Using PBEsol in VASP, candidates from 11 crystals of space group Pnma are calculated one after another to find a density of 6.617 g/cm³, within 0.200 g/cm³.

Each candidate's mean atomic mass, known beforehand, appears in the table below.

```
candidate,mean atomic mass (u)
Zr2N2O,45.3
HfRuSi,102.5
HfMnSi,87.2
MnCoP,48.3
Pd2Ge,95.2
InBiO3,74.4
HfPtSi,133.9
SrMgO2,36.0
TiCu,55.7
AlNi,42.8
LaInO3,60.3
```

For crystals of space group Pnma, earlier results point to a link: a higher mean atomic mass usually comes with a higher density. The search uses this as a guide. For Pd2Ge, the first candidate, the density comes out as 10.632 g/cm³. Too high. Next comes MnCoP, whose mean atomic mass is lower, at 48.3 u, and its result is 7.403 g/cm³. Drawing a straight line through the two latest results gives a mean atomic mass of about 36.9 u. Among the remaining crystals, SrMgO2 (36.0 u) is nearest, with a result of 4.552 g/cm³. According to a straight line through the last two points, a mean atomic mass of about 44.9 u should meet the target. The closest remaining choice, Zr2N2O at 45.3 u, gives 6.795 g/cm³. Thus the crystal being looked for is found after four runs.